## Finding the strain along [010] under uniaxial stress that gives TaNbO5 (Pmn2_1) a chosen uniaxial stress

At which strain along [010] under uniaxial stress does the uniaxial stress of TaNbO5 (Pmn2_1) come to 1.63 GPa, within 0.40 GPa? We determine this with LDA in VASP. Only the settings -1, -0.5, +0.5 and +1 % are open to calculation.

Our first run uses -0.5 % and returns -1.99 GPa. So far the result is too low, and more stretching needs more tensile stress. The search therefore continues with +1 % and obtains 3.28 GPa. A straight line through the two latest results crosses the target near +0.53 %. We therefore calculate at +0.5 %, the nearest setting, and get 1.78 GPa. With this value inside the tolerance, no further run is needed.